This section describes a search for the pressure that brings the lattice parameter c of In3Ag3Sn2 (Pmm2) to 6.2868 Å, within 0.0080 Å. All runs use PET-OMAD-S in UPET. The set of admissible settings is restricted to 0, 1, 2 and 4 GPa.

At 0 GPa, the starting point, the calculation returns 6.4450 Å.

The present value is too high. As pressure usually shortens the lattice parameters, the appropriate next setting is 2 GPa. The calculation at this setting gives 6.3861 Å.

The change was in the correct direction but insufficient. Continuing to 4 GPa gives 6.2894 Å.

This result is within the tolerance, and the search ends after three runs.

The table below lists each of the runs described above in the sequence in which they were carried out.

```
pressure (GPa)   c (Å)
0               6.4450
2               6.3861
4               6.2894
```